**Crystals of space group I-42d: selecting by elastic constant C33**

We search 12 crystals of space group I-42d for an elastic constant C33 of 107.6 GPa, within 4.0 GPa. The calculations use SevenNet-0 in SevenNet 0.13.0. One candidate is done at a time. We start from known values. Earlier calculations give the following mean nearest-neighbour distance for the candidates:

| candidate | mean nearest-neighbour distance (Å) |
|---|---|
| Sn3Bi | 3.113 |
| ZnGeAs2 | 2.481 |
| GaInAs2 | 2.548 |
| CdSiAs2 | 2.473 |
| GaAlAs2 | 2.481 |
| MgSiP2 | 2.339 |
| MgSiAs2 | 2.449 |
| LiGaSe2 | 2.481 |
| Si2PbN4 | 1.820 |
| ZnBeS2 | 2.184 |
| LiGaS2 | 2.340 |
| BeGeN2 | 1.802 |

The choice rests on earlier results for crystals of space group I-42d. In these, the elastic constant C33 mostly falls as the mean nearest-neighbour distance rises.

The first candidate is Sn3Bi. Its elastic constant C33 comes out at 66.7 GPa.

Too low. Next comes a crystal with a smaller mean nearest-neighbour distance, GaInAs2 (2.548 Å). Result: 66.8 GPa.

The value falls short. The choice moves to a smaller mean nearest-neighbour distance: MgSiP2, at 2.339 Å. It gives 78.3 GPa.

Linear estimate from the last two results: a mean nearest-neighbour distance of about 1.807 Å. The nearest remaining candidate is BeGeN2 (1.802 Å). Result: 301.6 GPa.

Too high. Next comes a crystal with a larger mean nearest-neighbour distance, ZnBeS2 (2.184 Å). Result: 108.3 GPa.

That is close enough to 107.6 GPa. This crystal is the answer.